## Reaching a set mean nearest-neighbour distance in BiSbSe3 (single layer) by adjusting the biaxial strain in its plane

At which biaxial strain in its plane does the mean nearest-neighbour distance of BiSbSe3 (single layer) come to 2.856 Å, within 0.002 Å? Calculations with PBEsol in VASP 6.6.1 answer this. No values are stored for settings other than 0, +1.2, +2.4 and +4.8 %.

The search opens with a run at 0 %, which gives 2.846 Å.
So far the result is too low, and stretching a crystal usually moves its atoms apart. This points to +1.2 % as the next setting. It gives 2.857 Å.
This is within the tolerance, so the search ends here.
Interpolated between the runs, +1.09 % is roughly where exactly 2.856 Å would be reached.